**Finding the biaxial strain in the (11-20) plane that gives Si4GeSn5 (R3m) a chosen in-plane stress**

The task is to find the biaxial strain in the (11-20) plane at which Si4GeSn5 (R3m) has an in-plane stress of -2.426 GPa. A deviation of 0.200 GPa is allowed. Each run uses PET-MAD-S 1.6 in UPET. Only a fixed set of settings is available. These are -2, -1, +1 and +2 %.

A first run at +2 % gives 2.011 GPa. Our value is too high. It is known that more stretching needs more tensile stress. This points to -1 % as the next setting. With -1 %, the value is -1.135 GPa. The last two runs give a linear estimate of about -2.2 %. The nearest available setting is -2 %. There we get -2.287 GPa. The tolerance is met. The search took three runs in total.